Among 10 crystals that contain gold, we looked for one with a maximum atomic spin moment of 0.51 μB, within 0.10 μB. The maximum atomic spin moment was calculated with PBEsol in Quantum ESPRESSO 7.5, candidate by candidate.

We started from earlier results. The table gives the density of states near the Fermi level for each candidate.

| candidate | DOS within 0.2 eV of the Fermi level (states/eV per atom) |
|---|---|
| Mn6AlAuC2 (P4/mmm) | 0.700 |
| CoAu2Sn (Heusler) | 1.256 |
| MnAuP (P-62m) | 0.756 |
| Mn2CoAu (P4/mmm) | 0.465 |
| MnAu2 (I4/mmm) | 0.312 |
| Fe3Au (Cu3Au type) | 0.958 |
| TiAu (WC type) | 1.101 |
| Fe3CoAuPd (Amm2) | 0.675 |
| TiAu (Pmma) | 0.977 |
| AlNi6Au (P4/mmm) | 1.154 |

Among crystals that contain gold, a higher density of states near the Fermi level had mostly gone with a smaller maximum atomic spin moment in earlier results. We used this to choose.

1. We started with Mn6AlAuC2. It gave 2.60 μB.
2. That was too high. So a crystal with a higher density of states near the Fermi level came next: AlNi6Au, with 1.154 states/eV per atom. It gave 0.39 μB.
3. Fitting a straight line to the last two results gave a density of states near the Fermi level of about 1.129 states/eV per atom. The next run was on TiAu (WC type), with 1.101 states/eV per atom. The value was 0.47 μB.

This was the crystal we were looking for. The search stopped.